Among 13 crystals of space group I-42m, we seek one whose maximum zone-centre phonon frequency without LO shift is 248.8 cm⁻¹, to within 20.0 cm⁻¹. Each candidate is calculated in turn with SevenNet-0, using SevenNet 0.13.0. We begin from the values of mean nearest-neighbour distance found in earlier calculations, which are given for each candidate in the table.

| candidate | mean nearest-neighbour distance (Å) |
|---|---|
| BaSrHf2O6 | 2.226 |
| KScHf2O6 | 2.158 |
| LaLuSc2O6 | 2.132 |
| Ag2HgSiTe4 | 2.667 |
| ZrHf2TiSe8 | 2.618 |
| SrCaRu2O6 | 2.102 |
| SrZrAl2O6 | 1.999 |
| SrHfAl2O6 | 1.994 |
| SrSn2PbO6 | 2.195 |
| SrTiAl2O6 | 1.975 |
| KNb2BiO6 | 2.173 |
| TiZnCu2Se4 | 2.444 |
| ZnAg2PbS4 | 2.442 |

Since earlier results for crystals of space group I-42m show that a larger mean nearest-neighbour distance mostly accompanies a lower maximum zone-centre phonon frequency without LO shift, we let the mean nearest-neighbour distance guide the choice.

For SrHfAl2O6, the first candidate, the maximum zone-centre phonon frequency without LO shift is found to be 745.6 cm⁻¹. The result exceeds the target. We therefore turn to TiZnCu2Se4, whose mean nearest-neighbour distance is larger at 2.444 Å, and obtain 289.8 cm⁻¹. Too high a value calls for a larger mean nearest-neighbour distance. The next candidate is ZrHf2TiSe8, at 2.618 Å, and it yields 235.9 cm⁻¹. The value is within the tolerance of the target, and this crystal is the one sought.